The problem is to find the pressure at which the lattice parameter a of NbRuN2 (P4/mmm) reaches 3.0877 Å, within 0.0020 Å. Calculations with PET-MAD-S 1.6 in UPET 0.3.1 are used to answer it. The admissible settings for a run are 0, 3, 6, 9 and 12 GPa. No other values can be treated.

At 0 GPa, the initial run gives 3.0991 Å. Because pressure usually shortens the lattice parameters, a result that is too high tells us on which side of the current setting to look. The next run uses 6 GPa and yields 3.0763 Å. Drawing a straight line through the two most recent points, we expect the target at roughly 3.0 GPa. The closest setting we can use is 3 GPa. It gives 3.0872 Å. This lies within the tolerance of the target, and the search ends here after three runs.

The table that follows records each of the preceding runs, listed in the order in which they were carried out.

\begin{tabular}{lr}
\hline
pressure (GPa) & a (Å) \\
\hline
0 & 3.0991 \\
6 & 3.0763 \\
3 & 3.0872 \\
\hline
\end{tabular}